Which of 9 crystals of space group P3m1 has a volume per atom of 13.758 Å³, within 0.700 Å³? I calculated the volume per atom with PET-MAD-S 1.6 in UPET 0.3.1, one candidate at a time.

For every candidate, the mean atomic mass is already known:

| candidate | mean atomic mass (u) |
|---|---|
| Li2BrCl | 32.3 |
| Zn5HgTe4Se2 | 99.7 |
| HgCdSe2 | 117.7 |
| AlTlAsP | 84.3 |
| TaAl2WN4 | 59.3 |
| VWSi2C4 | 42.4 |
| Si11Sn | 35.6 |
| Al3BiAs2 | 73.3 |
| YScBN3 | 31.1 |

In earlier results for crystals of space group P3m1, a higher mean atomic mass is mostly paired with a larger volume per atom. I used that pattern to decide which candidate to try.

The first candidate is VWSi2C4, and its volume per atom comes out as 11.170 Å³. Falling short of the target, I turned to a crystal with a higher mean atomic mass, TaAl2WN4 at 59.3 u. It gives 11.407 Å³. That is too low, so next comes a crystal with a higher mean atomic mass: Al3BiAs2, with 73.3 u. It gives 25.789 Å³. The window I ended up with runs from 59.3 u to 73.3 u. That is where the mean atomic mass of the crystal I wanted ought to fall, given the rule I followed and the numbers from three runs. But none of the candidates I had yet to try has a mean atomic mass inside it. The closest was TaAl2WN4, at 11.407 Å³.